**Solution: the pressure needed for a given maximum zone-centre phonon frequency without LO shift of Cs2LiSbI6 (Fm-3m)**

We look for the pressure that brings the maximum zone-centre phonon frequency without LO shift of Cs2LiSbI6 (Fm-3m) to 311.12 cm⁻¹, allowing a deviation of 7.00 cm⁻¹. Each run uses WC in SIESTA 5.4.2. Runs are possible at 0, 1.5, 3 and 6 GPa and at no other setting.

The search begins with a run at 0 GPa, which gives 233.98 cm⁻¹. Next comes 1.5 GPa, which gives 281.05 cm⁻¹. It is chosen because the first run, made at the extreme setting, gave a value that was too low, so only settings on the opposite side are left to try. A straight line through the last two runs reaches the target at about 2.5 GPa. The nearest available setting is 3 GPa, which gives 313.39 cm⁻¹. No more runs are needed, since this result is within the tolerance of the target.